Among 11 crystals that contain tellurium, the search looks for a longitudinal speed of sound of 3.173 km/s, within 0.050 km/s. Each candidate is calculated in turn with PET-OMat-S+D3(BJ) in UPET.

Known mean nearest-neighbour distance of the candidates, from earlier calculations, is listed below.

| candidate | structure | mean nearest-neighbour distance (Å) |
|---|---|---|
| AlGaCuAgTe4 | I-4 | 2.598 |
| Zn4TeSe2S | P-42m | 2.422 |
| MgZn2Cd3Hg2Te8 | C2 | 2.710 |
| MgCd2Te3 | I-4m2 | 2.800 |
| HgCdTe2 | R3m | 2.830 |
| Mg5TeSeS3 | Imm2 | 2.503 |
| Zn2Hg3Te4Se | Cm | 2.645 |
| Cd3HgTe2SeS | Cm | 2.638 |
| Zn3TeSe2 | I-4m2 | 2.494 |
| MgHgTe2 | R3m | 2.793 |
| Sb2TeSeS | C2/m | 2.828 |

Among crystals that contain tellurium, a larger mean nearest-neighbour distance has mostly gone with a lower longitudinal speed of sound in earlier results, and the choice follows this. Sb2TeSeS is run first and yields 2.984 km/s. Too low, so next is MgHgTe2, with its smaller mean nearest-neighbour distance (2.793 Å). It comes out at 2.999 km/s. To bring the value up, MgZn2Cd3Hg2Te8 follows, whose mean nearest-neighbour distance of 2.710 Å is smaller. Result: 3.146 km/s. This is the crystal the search was for, and no further candidate is checked.